This search finds the biaxial strain in the (0001) plane that brings the density of Ru (hcp) to 12.447 g/cm³, with a tolerance of 0.030 g/cm³. All runs were done with r2SCAN in GPAW 26.7.0. Only the settings -1.6, -0.8, 0, +0.8 and +1.6 % can be used here, so any value in between has to be judged from these runs.

A first calculation at 0 % returns 12.383 g/cm³. At this point the result is too low. It is known that stretching a crystal usually lowers its density. Following that, the next run uses −1.6 %, and the value there is 12.671 g/cm³.

The target is bracketed by −1.6 % and 0 %. A run at −0.8 %, in between, gives 12.525 g/cm³. The target of 12.447 g/cm³ is bracketed by −0.8 % and 0 %, two neighbouring settings, and no available setting hits it within the tolerance. We report 0 % as the closest, at 12.383 g/cm³. Drawing a straight line between the two results gives a crossing at about −0.36 %.